This search targets a band gap of 2.00 eV (within 0.05 eV) for SnO (Pmn2_1) by varying the number of layers. All runs use PBE+D3(BJ) in Quantum ESPRESSO. Calculations were feasible at 1, 2, 3 and 4 layers and at no other setting.

A first calculation at 4 layers results in 1.55 eV. My first result, obtained at one limit of the settings, was below the target. With only one direction left to explore, I ran 3 layers next and obtained 1.70 eV. I continue in the same direction to 2 layers, as the previous step was too short. It gives 2.00 eV. This matches the target of 2.00 eV within the tolerance, so I stopped the search after three runs.

For completeness, I list every run in the sequence in which it was carried out.

| layers | band gap (eV) |
|---|---|
| 4 | 1.55 |
| 3 | 1.70 |
| 2 | 2.00 |